Among 15 crystals that contain rhodium, we looked for one with a volume per atom of 9.7 Å³, within 0.5 Å³. The volume per atom was calculated with PBE+U in VASP, candidate by candidate. We already had the mean atomic mass of all candidates. Here it is.

\begin{tabular}{lrr}
\hline
candidate & structure & mean atomic mass (u) \\
\hline
Gd2CoRh5B2 & P4/mbm & 91 \\
CoRhBO4 & Pnma & 34 \\
EuEr4Rh6Sn18 & F-43m & 123 \\
Zn4FeRhO7 & P6\_3/mmc & 41 \\
CoRhO3 & Cmcm & 42 \\
VRh2O6 & P4\_2/mnm & 39 \\
Gd10Cd3Rh & P6\_3/mmc & 144 \\
Gd3Ga2Rh2 & Pbcm & 117 \\
MnRh3O6 & Cmmm & 46 \\
Gd4Rh7Sb6 & Im-3m & 122 \\
Cr2RhP2O10 & P2\_1/c & 29 \\
Fe2RhO4 & spinel & 40 \\
Eu4Rh6RuSi6 & Im-3m & 88 \\
LiMnRhF6 & P4\_2nm & 31 \\
Gd2FeRh5B2 & P4/mbm & 91 \\
\hline
\end{tabular}

Among crystals that contain rhodium, a higher mean atomic mass had mostly gone with a larger volume per atom in earlier results. We used this to choose.

First came CoRhO3. Its volume per atom was 11.0 Å³. Above the target. A crystal with a lower mean atomic mass was needed. We took CoRhBO4 (34 u), which gave 9.7 Å³. That was within the tolerance, so this crystal was the one sought. No more crystals were tried.